# Target mean nearest-neighbour distance of W2Mo2Te5Se3 (P3m1): scan in biaxial strain in the (0001) plane

For W2Mo2Te5Se3 (P3m1), the biaxial strain in the (0001) plane is varied until the mean nearest-neighbour distance is within 0.0010 Å of 2.6160 Å. All runs use r2SCAN+rVV10 in VASP. Calculations are available only at -4.5, -3, -1.5 and 0 %.

Starting value: 2.6349 Å at 0 %. Value so far: too high. Physically, stretching a crystal usually moves its atoms apart. The search therefore moves to -3 %, with the result 2.6162 Å. That lies within the tolerance, so no further runs are made.